## Finding the strain along [110] under uniaxial stress that gives SnO (P4/nmm) the wanted mean nearest-neighbour distance

Here we search for the strain along [110] under uniaxial stress that gives SnO (P4/nmm) a mean nearest-neighbour distance of 2.211 Å, within 0.001 Å. Each run is a calculation with r2SCAN+D3(BJ) in the unnamed plane-wave code. For this question, the runs are limited to -2.4, -1.2, 0, +1.2 and +2.4 %. Other settings cannot be computed here.

For a start, we try 0 %, which gives 2.217 Å. So far the value is too high. Here some physics helps: stretching a crystal usually moves its atoms apart. Following that, we try -2.4 % and get 2.206 Å. A straight line through the last two runs reaches the target at about -1.3 %. The nearest setting available is -1.2 %, and it gives 2.211 Å. This result is within the tolerance, and we are done after three runs.